**CoCuPt2 (Pmmm): finding the share of Pt replaced by Pd that gives the wanted lattice parameter b**

Goal for CoCuPt2 (Pmmm): find the share of Pt replaced by Pd that gives a lattice parameter b of 3.5855 Å, to within 0.0020 Å. Runs are done in SevenNet at the SevenNet-l3i5 level. We can set up runs at 0, 6.25, 12.5 and 25 % and at no other setting.

At 0 % the result is 3.6172 Å.
First run used the outermost setting, and the value was too high. That leaves settings on one side only. Next: 12.5 %, which gives 3.5920 Å.
Not yet at the target, though the trend is right. At 25 % the result is 3.5848 Å.
This meets the target of 3.5855 Å. Search ends.

In the order they were carried out, the runs were as follows.

| share replaced (%) | b (Å) |
|---|---|
| 0 | 3.6172 |
| 12.5 | 3.5920 |
| 25 | 3.5848 |